# Searching crystals of space group C2/m for a target minimum direct gap

Search among 11 crystals of space group C2/m for a minimum direct gap of 1.685 eV within 0.060 eV, calculating one candidate at a time with r2SCAN+rVV10 in VASP. Before these runs, each structure was relaxed with r2SCAN+D3(BJ).

Candidates and their known mean atomic mass:

| candidate | mean atomic mass (u) |
|---|---|
| Ga2SeS | 62.6 |
| GaB3N4 | 19.8 |
| SiCl3 | 33.6 |
| Ge3As2P | 66.5 |
| Sc6Te7Se2 | 88.1 |
| Pt3SnSe8 | 111.3 |
| ZrHf2Se6 | 102.4 |
| Pt3SnS8 | 80.0 |
| ZrHfS4 | 66.3 |
| BiBr | 144.4 |
| MoSeS | 69.0 |

Among crystals of space group C2/m, a higher mean atomic mass has mostly gone with a smaller minimum direct gap in earlier results. The choice follows this.

1. The first candidate, Pt3SnSe8, gives 0.686 eV.
2. The value lies below the target, and a candidate with a lower mean atomic mass is taken: Sc6Te7Se2 (88.1 u), which gives 1.536 eV.
3. Linear estimate from the last two results: mean atomic mass about 84.0 u. Closest remaining is Pt3SnS8, at 80.0 u, giving 1.473 eV.
4. With Pt3SnS8 the result moved away from the target. So mean atomic mass is not all that counts, and the search continues. To bring the value up, we pick a crystal with a lower mean atomic mass: MoSeS, at 69.0 u. This gives 1.568 eV.
5. By a straight line through the last two points, the target lies near 55.5 u in mean atomic mass. Ga2SeS (62.6 u) is nearest and gives 1.646 eV.

This crystal lies within tolerance of the target, and the search is complete.